### Screening crystals of three elements for a chosen value of elastic constant C44

Among 9 crystals of three elements, we look for one whose elastic constant C44 is 9.83 GPa, allowing 1.00 GPa. Each candidate's elastic constant C44 is calculated in turn using PET-MAD-S 1.6 in UPET 0.3.1.

We begin from the mean nearest-neighbour distances obtained in earlier calculations, shown for each candidate in the table that follows.

<table>
<tr><th>candidate</th><th>structure</th><th>mean nearest-neighbour distance (Å)</th></tr>
<tr><td>Al5RuW2</td><td>P4/mmm</td><td>2.68</td></tr>
<tr><td>NaMoSe3</td><td>cubic perovskite</td><td>2.70</td></tr>
<tr><td>BaHgF4</td><td>R-3m</td><td>2.44</td></tr>
<tr><td>CsHg4As3</td><td>P4/mmm</td><td>2.90</td></tr>
<tr><td>CdSiSb2</td><td>P3m1</td><td>2.63</td></tr>
<tr><td>YAlN2</td><td>P3m1</td><td>1.98</td></tr>
<tr><td>Rb2MgF4</td><td>I4/mmm</td><td>2.25</td></tr>
<tr><td>CdHgS2</td><td>P3m1</td><td>2.55</td></tr>
<tr><td>Rb3BrCl2</td><td>P-6m2</td><td>3.33</td></tr>
</table>

To decide which candidate to try, we rely on earlier results for crystals of three elements, in which those with a larger mean nearest-neighbour distance mostly have a lower elastic constant C44.

Beginning with Al5RuW2, we find an elastic constant C44 of 83.33 GPa. That is too high, so the next candidate should have a larger mean nearest-neighbour distance: Rb3BrCl2, with 3.33 Å, which gives 6.66 GPa. The result is too low, so we pick CsHg4As3, which has a smaller mean nearest-neighbour distance of 2.90 Å. Its calculation gives 8.50 GPa. The value is too low. A smaller mean nearest-neighbour distance should help, so we take NaMoSe3, whose mean nearest-neighbour distance is 2.70 Å, and obtain 10.33 GPa. For NaMoSe3 we obtain 10.33 GPa, close enough to 9.83 GPa, so the search is complete after four runs.